For Bi2S3 (single layer), which strain along a shortest lattice vector under uniaxial stress brings the electron affinity to 5.44 eV, within 0.02 eV? Each trial is a PBE+D3 calculation in Quantum ESPRESSO. The crystal structures were relaxed beforehand with PBE, a different method from the one used here. The available settings are 0, +1.5, +3 and +6 %. There are no runs at any other setting.

Starting point: 0 %, which gives 5.38 eV. We started at one end of the settings and landed too low. So the search continues on the only side left, with +3 %, giving 5.53 eV. A straight line through the last two runs reaches the target at about +1.2 %. The nearest available setting is +1.5 %, which gives 5.45 eV. That is close enough to 5.44 eV, within the tolerance, so the search ends after three runs.